At which pressure does the lattice parameter c of Ga2SeS (P-6m2) come to 15.19 Å, to within 0.03 Å? This question is addressed through LDA calculations carried out in the unnamed code. Runs are possible at 0, 1, 2 and 3 GPa and at no other settings.

The initial run was made at 0 GPa and produced 15.49 Å. The value obtained so far is too high. Since pressure usually shortens the lattice parameters, the next run was made at 2 GPa, which gives 15.01 Å. On a straight-line estimate through the last two results, the target lies at about 1.3 GPa. The next run was therefore made at 1 GPa, the nearest possible setting, and gave 15.20 Å. This value agrees with the target of 15.19 Å within the tolerance, and the search ends here.